The aim is to find, among 13 crystals that contain tantalum, one with a volume per atom of 18.527 Å³ (tolerance 0.300 Å³). Candidates are calculated one by one using PET-MAD-S 1.6 in UPET. The mean atomic mass of each candidate is already known and is listed below.

| candidate | mean atomic mass (u) |
|---|---|
| TaVS5 (Cmmm) | 56.03 |
| TaWC2 (C2/m) | 97.20 |
| TaAgN2 (R-3m) | 79.21 |
| Ta8C5 (R-3m) | 115.97 |
| Ta2NbGe6 (C222) | 98.95 |
| Ta3WSi2 (C2) | 130.48 |
| ZrTa3Nb2Sn2 (Pmm2) | 132.16 |
| Zr2HfTaGe4 (Pmmm) | 104.05 |
| TaNbAs2O10 (Pm) | 41.69 |
| TaAs (wurtzite) | 127.94 |
| HfTaWC3 (C2/c) | 96.55 |
| Ta2VB6 (R-3m) | 53.08 |
| HfTaO4 (R-3m) | 70.57 |

The choice was guided by earlier results for crystals that contain tantalum: where the mean atomic mass is higher, the volume per atom is mostly larger as well.

1. Starting with ZrTa3Nb2Sn2, the calculated volume per atom is 19.160 Å³.
2. As the result exceeds the target, the next candidate has a lower mean atomic mass. TaAs (127.94 u) yields 18.678 Å³.

That matches 18.527 Å³ closely enough, so the search stops after two runs.